The question is which thickness of a film with (11-20) faces gives BN (wurtzite) a surface energy of 2.197 J/m², with a tolerance of 0.001 J/m². PBE calculations in Quantum ESPRESSO settle it. Runs are restricted to 3.8, 6.4, 8.9 and 11.5 Å, and the search is confined to these settings.

The first run, at 6.4 Å, gives 2.221 J/m². That lies above the target. To find the direction, a second run is made at 3.8 Å, and it gives 2.480 J/m². Wrong direction. Going to the other side, at 11.5 Å, the result is 2.194 J/m². Since the target falls between the results at 6.4 Å and 11.5 Å, the next run is at 8.9 Å, between them. It gives 2.197 J/m². That result is within the tolerance, and the search stops after four runs.